Problem: which of 9 crystals of space group C2 has a minimum direct gap of 4.477 eV, to within 0.100 eV? We calculate the minimum direct gap with MS2 in GPAW, one candidate at a time. The crystal structures had been relaxed with PBE before these calculations. The following table gives the known mean atomic mass of each candidate.

| candidate | mean atomic mass (u) |
|---|---|
| Ga2AsP | 61.3 |
| Al2AsP | 40.0 |
| TiGe2O6 | 32.1 |
| In2AsP | 83.9 |
| Li2TaNbO6 | 38.4 |
| SiCO4 | 17.3 |
| TiMoBi2O8 | 57.5 |
| TiWBi2O8 | 64.8 |
| SnSiO4 | 35.1 |

Previous results for crystals of space group C2 indicate that the minimum direct gap is mostly smaller when the mean atomic mass is higher. That helps us choose among the candidates.

Starting with TiWBi2O8, we find a minimum direct gap of 2.193 eV.

With the value too low, the next choice is Al2AsP, which has a lower mean atomic mass of 40.0 u and gives 1.868 eV.

For Al2AsP the rule of thumb fails, since its result lies further from the target. Other factors besides the mean atomic mass matter, and the search continues. As the value falls short of the target, the next candidate is chosen with a lower mean atomic mass. This is SiCO4 (17.3 u), which yields 6.725 eV.

From the last two results, a linear estimate gives a mean atomic mass of about 27.8 u. Among the crystals not yet calculated, TiGe2O6 is closest with 32.1 u. Its result is 4.427 eV.

So this is the crystal we were looking for.